We look for the biaxial strain in the (0001) plane that brings the minimum direct gap of W2Te3Se (P3m1) to 0.57 eV within 0.01 eV, using rVV10 in the unnamed code. The set of possible settings consists of 0, +1.2, +2.4 and +3.6 % and nothing in between.

At 0 %, the first calculation yields 0.77 eV.

We start at the end of the available settings, and the value comes out too high. The remaining settings all lie on one side, so we take +2.4 % next and find 0.57 eV. That is close enough to the target 0.57 eV, and the search ends. It takes two runs in total.